This section searches 13 chlorine-doped crystals for a change in volume per atom of 5.2 %, with a tolerance of 0.2 %. The calculations use PBEsol in the unnamed plane-wave code and proceed candidate by candidate. The table below lists the distance to the site's neighbours of each candidate, as known from earlier calculations.

| candidate | crystal structure | defect | mean distance to neighbours (Å) |
|---|---|---|---|
| ZnCu2GeS4 | Pmn2_1 | Cl-doped, cell of 32 atoms | 2.4918 |
| ZnCdHgS3 | Cm | Cl-doped, cell of 36 atoms | 2.7592 |
| Se | P3_121 | Cl-doped, −2.25% biaxial strain in the (0001) plane, cell of 27 atoms | 2.5909 |
| NiS2O8 | R3 | Cl-doped, cell of 33 atoms | 2.0158 |
| SiN2 | Pa-3 | Cl-doped, cell of 48 atoms | 2.0914 |
| Mg2Zn2BeS5 | R3m | Cl-doped, cell of 40 atoms | 2.4538 |
| HfN | rock salt | Cl-doped, cell of 54 atoms | 2.4778 |
| CsOs2O6 | Fd-3m | Cl-doped, cell of 36 atoms | 2.4200 |
| WPbO4 | I4_1/a | Cl-doped, cell of 24 atoms | 2.3667 |
| Mg2SiO4 | P-3m1 | Cl-doped, cell of 42 atoms | 2.3446 |
| TiC | rock salt | Cl-doped, cell of 54 atoms | 2.3347 |
| ZrTiO4 | Pmc2_1 | Cl-doped, cell of 24 atoms | 2.7123 |
| ScIn2Cu3O6 | C2/m | Cl-doped, cell of 36 atoms | 2.1810 |

Among chlorine-doped crystals, a larger distance to the site's neighbours has in earlier results mostly gone together with a smaller change in volume per atom. The search draws on this tendency. For Cl-doped Mg2SiO4, the first candidate, the calculation yields 3.5 %. The next candidate, Cl-doped SiN2, has a smaller distance to the site's neighbours of 2.0914 Å, since the last result was too low. It gives 2.4 %. For Cl-doped SiN2, the value moved the wrong way. So the distance to the site's neighbours does not decide the matter alone. The search proceeds. Since the value is too low, the next candidate should have a smaller distance to the site's neighbours. For Cl-doped NiS2O8 (2.0158 Å), the result is 5.3 %. This lies within the tolerance. This crystal is the one that was sought.